The ionisation energy of films with (100) faces and the choice of a suitable crystal

From 8 films with (100) faces, a crystal is to be identified whose ionisation energy is 2.0 eV, within 0.1 eV. The ionisation energy is obtained one candidate at a time from PBE+D3 calculations in SIESTA. The crystal structures had been relaxed with PBEsol before these calculations.

For each candidate, the band gap has already been calculated. The values are as follows.

| candidate | crystal structure | film | band gap (eV) |
|---|---|---|---|
| Al2In3As5(100) | Imm2 | 4.2 Å | 1.732 |
| Al2O3(100) | C2/m | 11.5 Å | 4.422 |
| MgCd4Se4S(100) | Imm2 | 8.5 Å | 1.795 |
| In5Sb2P3(100) | I-4m2 | 4.3 Å | 1.118 |
| Al2Ga2InP5(100) | Imm2 | 7.8 Å | 1.114 |
| Zn5Te4Se(100) | Imm2 | 8.5 Å | 2.241 |
| BaSrBi(100) | Imm2 | 5.1 Å | 0.250 |
| Sr2Ca2Bi2O(100) | Imm2 | 4.8 Å | 1.090 |

The choice is guided by earlier results for films with (100) faces: where the band gap is larger, the ionisation energy is mostly higher as well. For In5Sb2P3(100), the first candidate, the calculation gives 4.6 eV. As the value exceeds the target, the next candidate should have a smaller band gap. This is BaSrBi(100), at 0.250 eV, which gives 0.6 eV. To raise the result, the search moves to a larger band gap: Sr2Ca2Bi2O(100), with 1.090 eV, gives 2.0 eV. The result matches the target of 2.0 eV within the tolerance, so this crystal is the one looked for, found after three runs.